### The volume per atom of Co2Pd (CdI2 type) as a function of biaxial strain in the (0001) plane

We searched for the biaxial strain in the (0001) plane that brought the volume per atom of Co2Pd (CdI2 type) to 12.17 Å³, to within 0.02 Å³, using MEAM calculations in LAMMPS 22 Jul 2025. Only a fixed set of settings was available for the simulations: -3, -2, -1 and 0 %.

Starting at 0 %, the calculation returned 12.46 Å³.

The value so far was too high. Since stretching a crystal usually gives it more volume, the next run used −2 %, which gave 12.16 Å³.

The run at −2 % gave 12.16 Å³, close enough to 12.17 Å³, and the search ended after two runs.

Between the runs, the precise target of 12.17 Å³ corresponded to roughly −1.93 %.